# Matching a required ionisation energy within films that contain tellurium

Sought: one of 11 films that contain tellurium with an ionisation energy of 5.861 eV, within 0.100 eV. Candidates are calculated one at a time with HSE06 in VASP. The band gap of each candidate, known from earlier calculations, is listed below.

```
candidate        crystal structure    film  band gap (eV)
GaBiTeO6(11-20)               P312  10.4 Å          3.535
MgAg2GeTe4(100)              I-42m  15.8 Å          0.795
Pb3TeSe2(110)                 P2/m   7.6 Å          1.234
ZnTe(11-20)                 P6_422  11.4 Å          1.190
Ag2GeTeS2(100)                Imm2   6.2 Å          1.529
Sn2Te5(100)                   C2/m  17.5 Å          1.250
GeSn4Te5(110)                   I4  13.9 Å          1.183
ZnCd4Te4Se(100)              I-4m2   9.0 Å          2.129
TeO2(100)               P2_12_12_1  10.7 Å          3.934
ZnAlSbTe(11-20)                R3m   4.3 Å          2.522
Sc6TeO12(10-11)                R-3  11.8 Å          4.681
```

Earlier results for films that contain tellurium show that a larger band gap mostly goes with a higher ionisation energy. This guides the choice of candidates.

First candidate: Pb3TeSe2(110). Its ionisation energy comes out as 5.190 eV. The result lies below the target, so ZnCd4Te4Se(100) is tried next, as its band gap is larger (2.129 eV). It gives 5.805 eV. This meets the target within the tolerance, so the search ends here with this crystal.